**The minimum direct gap of Si (diamond) as a function of strain along [111] under uniaxial stress**

Using PBE in FLEUR MaX-R8.1, we search for the strain along [111] under uniaxial stress at which Si (diamond) has a minimum direct gap of 2.219 eV, to within 0.020 eV. Prior to these calculations, the structures were relaxed with PBEsol. Calculations are available only at -3, -2, -1 and 0 %.

A first run at 0 % returns 2.561 eV. The first run sat at the edge of the available settings and exceeded the target. The search therefore moved inward to −2 %, where the result was 2.326 eV.

Drawing a straight line through the last two results gives about −2.9 % for the target. At −3 %, the nearest setting available, the result is 2.207 eV. This value falls within the tolerance, and no further runs are needed.

The runs described above are listed below in the order in which they were made.

| strain (%) | minimum direct gap (eV) |
|---|---|
| 0 | 2.561 |
| −2 | 2.326 |
| −3 | 2.207 |